Biaxial strain in the (100) plane needed to reach a target mean nearest-neighbour distance in Ba2ZrTiO6 (P4/mmm)

Using PBEsol in VASP, we determine at which biaxial strain in the (100) plane the mean nearest-neighbour distance of Ba2ZrTiO6 (P4/mmm) comes to 2.1680 Å, within 0.0007 Å. For this question, results exist at -0.5, 0, +0.5 and +1 % only.

The first run, at +1 %, gives 2.1813 Å. The value so far is too high. Since stretching a crystal usually moves its atoms apart, the next setting to try is 0 %, which gives 2.1749 Å. The direction was right but the step too short. A run further on, at -0.5 %, gives 2.1677 Å. Since this lies within the tolerance, the search is finished.